The question was which of 12 crystals of three elements had a mean nearest-neighbour distance of 2.49 Å, within 0.03 Å. We calculated the mean nearest-neighbour distance one candidate at a time, with PBE in the unnamed plane-wave code.

We already had the mean atomic mass for each candidate, as the table below shows.

| candidate | mean atomic mass (u) |
|---|---|
| ScZnSi (P-6m2) | 46.14 |
| LuHS (P4/nmm) | 69.35 |
| CaLiY6 (P-6m2) | 72.56 |
| HfVSi4 (Amm2) | 56.96 |
| Fe2Pd3Pt3 (Fmm2) | 127.02 |
| MgCdS2 (P3m1) | 50.21 |
| HfWSi2 (Pmc2_1) | 104.62 |
| CaMnF4 (I4/mcm) | 28.50 |
| GaAlSb2 (C2/m) | 85.06 |
| Ti2Si3C5 (P3m1) | 24.00 |
| SrCo3O4 (Pm-3m) | 41.05 |
| AuTe2I (Pmma) | 144.77 |

Earlier work on crystals of three elements had shown that a higher mean atomic mass mostly meant a larger mean nearest-neighbour distance, so we chose accordingly.

1. Our first calculation was for Fe2Pd3Pt3 and gave a mean nearest-neighbour distance of 2.71 Å.
2. The value was too high. Next came HfWSi2, a crystal with a lower mean atomic mass (104.62 u), and it gave 2.55 Å.
3. Joining the last two results with a straight line, we put the target at a mean atomic mass of roughly 96.22 u. We took GaAlSb2, the closest one left at 85.06 u, and got 2.86 Å.
4. Against the rule, GaAlSb2 ended up further from the target, a reminder that mean atomic mass was not everything. We carried on. Since the result was above the target, we moved to a lower mean atomic mass and took MgCdS2 (50.21 u), which gave 2.50 Å.

So this was the crystal we had been looking for.